Using VASP with PBEsol, we search for the pressure that gives K3Sb (Fm-3m) a volume per atom of 35.864 Å³, accepting any result within 0.200 Å³ of this value. Only the settings 0, 0.5, 1 and 1.5 GPa are admissible in the runs, which means that the search proceeds over these values alone.

The first run, at 0 GPa, gives 37.023 Å³. As the current result is too high and pressure lowers the volume per atom, the search continues on the side this indicates, with 0.5 GPa. That run gives 35.845 Å³. The target of 35.864 Å³ is thus met within the tolerance, which concludes the search.